We next determine the pressure that gives Cu2ClF (P4/mmm) a density of 6.120 g/cm³, within 0.020 g/cm³, through a series of PBEsol calculations in Quantum ESPRESSO 7.5. Runs are available at 0, 2, 4 and 8 GPa and at no other settings.

Our first calculation was done at 0 GPa. It yields 5.643 g/cm³. The value so far is too low. Since pressure raises the density, the next run moved to 2 GPa, which gave 5.782 g/cm³.

From a straight line through the last pair of results, the target should be reached near 6.9 GPa. The nearest setting available to us is 8 GPa, and it yields 6.107 g/cm³. This is within the tolerance of the target value, so the search ends here after three runs.